Goal: find the biaxial strain in the (001) plane that brings the density of Li3Sb (Fm-3m) to 3.40 g/cm³, give or take 0.01 g/cm³. Method: r2SCAN, code: GPAW 26.7.0. Runs are possible only at -1.6, -0.8, 0, +0.8 and +1.6 %.

We start at 0 % and get 3.35 g/cm³. The current result is too low. It helps to recall that stretching a crystal usually lowers its density. Following that, we moved to -0.8 %, with a result of 3.38 g/cm³.

Drawing a straight line through the last two points puts the target near -1.33 %. So we go to -1.6 %, which gives 3.40 g/cm³. That is within the tolerance, so the search ends here.